We look for the pressure that brings the density of LaB6 (Pm-3m) to 4.867 g/cm³, within 0.010 g/cm³, using PBEsol calculations in the unnamed code. We can compute the crystal only at 0, 2.5, 5 and 10 GPa.

A first calculation at 0 GPa yields 4.803 g/cm³. The value so far is too low. Since pressure raises the density, the next run moves to 5 GPa, which gives 4.932 g/cm³. A linear estimate places the target around 2.5 GPa. We take the nearest setting, 2.5 GPa, and obtain 4.869 g/cm³. That meets the target of 4.867 g/cm³ within the tolerance, so no further runs are needed.